Matching a desired volume per atom within a set of crystals of three elements

We look for a crystal among 12 crystals of three elements whose volume per atom is 19.3 Å³, to within 0.9 Å³. Each candidate is calculated in turn with r2SCAN, using VASP.

The mean atomic mass of each candidate is already known and is listed in the following table.

```json
[
  {"candidate": "VSi4C5 (R3m)", "mean atomic mass (u)": 22.3},
  {"candidate": "ZrTi7Si8 (Pmmm)", "mean atomic mass (u)": 40.7},
  {"candidate": "HfSiO4 (R-3m)", "mean atomic mass (u)": 45.1},
  {"candidate": "TiVGe4 (F222)", "mean atomic mass (u)": 64.9},
  {"candidate": "Si7GeSn2 (Imm2)", "mean atomic mass (u)": 50.7},
  {"candidate": "CsTlCl3 (cubic perovskite)", "mean atomic mass (u)": 88.7},
  {"candidate": "LaZnNi (P-62m)", "mean atomic mass (u)": 87.7},
  {"candidate": "Mg2GaPt (F-43m)", "mean atomic mass (u)": 78.4},
  {"candidate": "TaNbC2 (P2/m)", "mean atomic mass (u)": 74.5},
  {"candidate": "TaTlF8 (Amm2)", "mean atomic mass (u)": 53.7},
  {"candidate": "GeSnPb4 (P4/mmm)", "mean atomic mass (u)": 170.0},
  {"candidate": "CrReO4 (P-43m)", "mean atomic mass (u)": 50.4}
]
```

For crystals of three elements, previous results indicate that the volume per atom is mostly larger where the mean atomic mass is higher. This trend is used to choose candidates. We start with VSi4C5, which gives 10.6 Å³. Since the value is too low, the next candidate is TiVGe4, with a higher mean atomic mass of 64.9 u. Its result is 15.2 Å³. A straight line through the last two results places the target at a mean atomic mass of about 102.9 u. The closest remaining candidate is CsTlCl3 (88.7 u), which gives 33.5 Å³. From a linear estimate through the last two results, the target lies near a mean atomic mass of 70.2 u. The closest remaining candidate is TaNbC2, at 74.5 u, which gives 11.2 Å³. Following a straight line through the last two results, the target should lie near a mean atomic mass of 79.7 u. The closest remaining candidate, Mg2GaPt at 78.4 u, gives 16.0 Å³. To bring the value up, we go to a higher mean atomic mass. The candidate LaZnNi, at 87.7 u, gives 19.7 Å³. This is the crystal that was looked for, so the search ends here.